This section identifies a crystal among 12 crystals that contain tellurium whose mean nearest-neighbour distance equals 2.727 Å within 0.050 Å. Each candidate is calculated in turn with CHGNet 0.3.0 in the chgnet package.

The table below lists the mean atomic mass, which we know in advance for all candidates.

| candidate | mean atomic mass (u) |
|---|---|
| SrPbTe2 (R-3m) | 137.50 |
| Mg2Zn2CdTe5 (Imm2) | 92.98 |
| SnPb4Te4Se (Imm2) | 153.69 |
| HgZnTe2 (R-3m) | 130.29 |
| MoTe3O12 (Pmm2) | 41.92 |
| Cd2TeSe (R3m) | 107.85 |
| GeTe (Pnma) | 100.11 |
| ZnPbTe2 (I4/mcm) | 131.94 |
| WMoTeO9 (P3m1) | 45.95 |
| Sn2TeS (P4/mmm) | 99.27 |
| ZnTeO4 (P2/c) | 42.83 |
| NiTe (NiAs type) | 93.15 |

In earlier results for crystals that contain tellurium, crystals with a higher mean atomic mass mostly show a larger mean nearest-neighbour distance. The search relies on this trend.

1. The first candidate is ZnPbTe2, whose mean nearest-neighbour distance comes out at 2.882 Å.
2. Since the result is too high, the next candidate has a lower mean atomic mass. HgZnTe2 (130.29 u) gives 2.933 Å.
3. With HgZnTe2, the value moves the wrong way, which shows that factors besides the mean atomic mass matter. We proceed with further candidates. To bring the value down, we move to Cd2TeSe, which has a lower mean atomic mass (107.85 u). Its result is 2.753 Å.

The crystal thus meets the target of 2.727 Å, and no further candidate is needed.